The question for Mn3Ni8Pt (P4/mmm) is at which biaxial strain in the (001) plane its maximum atomic spin moment reaches 3.462 μB, within 0.004 μB. We answer it with PBE calculations in VASP 6.6.1. The setup allows runs at 0, +1.2, +2.4 and +3.6 % only, and nothing in between.

The search begins at +1.2 %, with a result of 3.404 μB. The result falls short of the target, but one run alone cannot show which way to move. We therefore ran +2.4 %, which gives 3.431 μB. A straight line through the last two runs reaches the target at about +3.8 %. The nearest setting available is +3.6 %, and it gives 3.463 μB. This lies close enough to the target value of 3.462 μB, so no further runs are needed.